Picking one crystal from crystals that contain gallium by its estimated Vickers hardness

Goal: find which of 12 crystals that contain gallium has an estimated Vickers hardness of 5.1 GPa, within 0.5 GPa. The estimated Vickers hardness is calculated for one candidate at a time with PBE+D3(BJ) in CP2K. The candidates, with formation energy as known from earlier calculations:

| candidate | formation energy (eV/atom) |
|---|---|
| GaAlN2 (P-4m2) | −1.01 |
| GaInSb2 (R3m) | −0.07 |
| GaN (zinc blende) | −0.59 |
| GaInSbP (Pmm2) | −0.12 |
| GaAs (zinc blende) | −0.32 |
| Ga4As3P (P-43m) | −0.34 |
| AlGaInP3 (Imm2) | −0.39 |
| Ga2In2Sb3As (R3m) | −0.09 |
| GaBSbAs (R3m) | 0.09 |
| AlGaSbAs (Pm) | −0.21 |
| GaInSbAs (R3m) | −0.06 |
| Al3Ga3Sb3As2P (P31m) | −0.23 |

Among crystals that contain gallium, a higher formation energy has mostly gone with a lower estimated Vickers hardness in earlier results, so that guides which candidate to try. First candidate: GaAs, with an estimated Vickers hardness of 6.4 GPa. The value lies above the target. A higher formation energy is called for, and Al3Ga3Sb3As2P, at −0.23 eV/atom, gives 5.4 GPa. Found after two runs: this crystal is within the tolerance of the target value.